## Picking a crystal from crystals of space group P3m1 by its minimum optical phonon frequency

In this example we had 10 crystals of space group P3m1 and wanted to find one with a minimum optical phonon frequency of 150 cm⁻¹, within 4 cm⁻¹. We calculated the minimum optical phonon frequency with PET-OMat-S in UPET, one candidate at a time. The bulk modulus of each candidate was already known from earlier calculations. We listed these values in the table below.

```
candidate   bulk modulus (GPa)
TiMoGe                     121
Zn2CdTeS2                   50
Al2InBi3                    35
Zn3HgSeS3                   58
CoCuAuSn                    98
In2Ni2Au                   105
Ti2CoCuSn2                 105
Ta2NbMoP4                  195
CdZnS2                      59
HfMoCN                     287
```

Among crystals of space group P3m1, a higher bulk modulus had mostly gone together with a higher minimum optical phonon frequency in earlier results. This pattern helped us decide which candidate to try.

1. As the first candidate we took Zn3HgSeS3. The result was 27 cm⁻¹.
2. The result was below the target. We therefore picked HfMoCN, with a higher bulk modulus of 287 GPa, and got 151 cm⁻¹.

Since this matched the target of 150 cm⁻¹ closely enough, we had found the crystal we wanted.